**Determination of the pressure that yields a prescribed mean nearest-neighbour distance in YB2 (P6/mmm)**

At which pressure does the mean nearest-neighbour distance of YB2 (P6/mmm) come to 2.1252 Å, within 0.0020 Å? This is determined below with PBEsol in VASP. The settings considered here are restricted to 0, 4, 8 and 12 GPa.

Starting at 0 GPa, the calculation gives 2.1557 Å. It is known that pressure usually brings the atoms closer together. With the current value too high, the calculation was therefore repeated at 8 GPa, which yielded 2.1251 Å.

With this value, the target of 2.1252 Å is met within the tolerance, so the search was ended after two runs. By interpolation between the runs, the target of exactly 2.1252 Å is placed at about 7.97 GPa.